In this example we had 10 crystals that contain titanium and wanted to find one with an elastic constant C44 of 65.3 GPa, within 5.0 GPa. We calculated the elastic constant C44 with PET-OMat-S in UPET 0.3.1, one candidate at a time. We began by looking up the formation energy of each candidate, which earlier calculations had already provided. These values are collected here.

| candidate | structure | formation energy (eV/atom) |
|---|---|---|
| TiNb3N4 | R-3m | −1.1272 |
| TiAlCu | P3m1 | −0.0859 |
| TiTa2Co8W | P3m1 | −0.1846 |
| TiAl3Ni4 | Im-3m | −0.5728 |
| Ti2Ta2NiIr5 | P4mm | −0.5447 |
| Ti2VCN2 | P-3m1 | −1.2419 |
| HfTiRu3 | P4mm | −0.1784 |
| Ti2TaAlRu4 | P4/mmm | −0.7197 |
| TiNbC | P3m1 | −0.5676 |
| TiNi2Cu | Heusler | −0.2895 |

Among crystals that contain titanium, a higher formation energy had mostly gone together with a lower elastic constant C44 in earlier results. This pattern helped us decide which candidate to try.

The search started with TiNb3N4. The calculation gave 154.8 GPa.

This was too high, so next we chose a crystal with a higher formation energy: Ti2Ta2NiIr5, whose formation energy is −0.5447 eV/atom. It gave 68.5 GPa.

This was the crystal we had been looking for, so the search stopped here.